In this example we want to find the biaxial strain in the (001) plane at which the volume per atom of CoNi2IrSi4 (Pm) comes to 12.295 Å³, within 0.030 Å³. We answer this with calculations using PBEsol in VASP. Only -2.4, -1.2, 0, +1.2 and +2.4 % are available as settings for the runs, and any answer must be chosen from among them.

We begin with a first run at 0 %, which gives 12.368 Å³. Since the result so far is too high and since stretching a crystal usually gives it more volume, the sensible next step is −1.2 %. Running it gives 12.220 Å³. The search stops at this point because the target 12.295 Å³ falls between the results of the neighbouring settings −1.2 % and 0 %, and both lie outside the tolerance. The closer one is 0 %, giving 12.368 Å³. Interpolating along a straight line between the two results places the target at about −0.6 %.